Which of 8 films with (100) faces has an ionisation energy of 4.78 eV, within 0.04 eV? The ionisation energy is calculated for one candidate at a time. The calculations use PBE+rVV10L in VASP 6.6.1. Before these calculations, the structures were relaxed. The method for that step was PBEsol. For each candidate, the band gap has already been calculated. The values are collected below.

```
candidate,crystal structure,film,band gap (eV)
SiGe3Sn2(100),Imm2,"8.3 Å, H-capped",0.4
AlGa2SbAs2(100),Imm2,8.3 Å,0.7
AlGaInAs3(100),Imm2,8.2 Å,0.9
Ga3SbAs2(100),Imm2,8.3 Å,0.8
KMg3Tl2Bi3(100),–,"7 Å, Tl at the surface",0.2
LiInO2(100),I4_1/amd,10.8 Å,1.9
KMgBi(100),–,"7 Å, K at the surface",0.3
Ca2SnO4(100),Pbam,8.6 Å,1.6
```

Earlier results cover films with (100) faces. In them, the ionisation energy is mostly higher where the band gap is larger. This helps decide which candidate to try.

SiGe3Sn2(100) is calculated first. The result is 4.41 eV.

The result is below the target. A crystal with a larger band gap is needed. Ga3SbAs2(100) has a band gap of 0.8 eV, and it gives 4.80 eV.

This is the crystal we were looking for.